We sought the biaxial strain in the (001) plane at which the in-plane stress of WO3 (ReO3 type) reaches −7.7 GPa, within 0.7 GPa, using PBEsol calculations in VASP. The calculations are limited to -1, -0.5, +0.5 and +1 %.

The starting point was −0.5 %, which gave −3.5 GPa. So far the result is too high. It is known that more stretching needs more tensile stress. The search therefore moves to −1 %. There the value is −7.3 GPa. This lies within the tolerance of the target value. No further runs are needed.